Calculations with r2SCAN0 in VASP 6.6.1 were run on one candidate at a time to find which of 12 crystals of two elements had a band gap of 1.86 eV, within 0.20 eV. The crystal structures had been relaxed with PBEsol before these calculations.

The candidates and their known mean atomic mass were as follows.

```json
[
  {"candidate": "SiGe5", "structure": "Imm2", "mean atomic mass (u)": 65.2},
  {"candidate": "HgS", "structure": "zinc blende", "mean atomic mass (u)": 116.3},
  {"candidate": "ZrO2", "structure": "P4_2/nmc", "mean atomic mass (u)": 41.1},
  {"candidate": "GaN", "structure": "wurtzite", "mean atomic mass (u)": 41.9},
  {"candidate": "Si3N4", "structure": "Fd-3m", "mean atomic mass (u)": 20.0},
  {"candidate": "SiGe7", "structure": "P3m1", "mean atomic mass (u)": 67.1},
  {"candidate": "TiO2", "structure": "P4_2/nmc", "mean atomic mass (u)": 26.6},
  {"candidate": "MgS", "structure": "wurtzite", "mean atomic mass (u)": 28.2},
  {"candidate": "TiC", "structure": "zinc blende", "mean atomic mass (u)": 29.9},
  {"candidate": "SnO2", "structure": "P3_221", "mean atomic mass (u)": 50.2},
  {"candidate": "ZrO2", "structure": "Pca2_1", "mean atomic mass (u)": 41.1},
  {"candidate": "Li3P", "structure": "Fm-3m", "mean atomic mass (u)": 12.9}
]
```

Candidates were picked using a trend seen in earlier results for crystals of two elements, where those with a higher mean atomic mass mostly showed a smaller band gap.

For the first candidate, Li3P, the calculated band gap was 3.19 eV. The result was above the target, so the next candidate had a higher mean atomic mass. This was TiC (29.9 u), which gave 1.97 eV. With a result within the tolerance around the target of 1.86 eV, this crystal was taken as the match after two runs.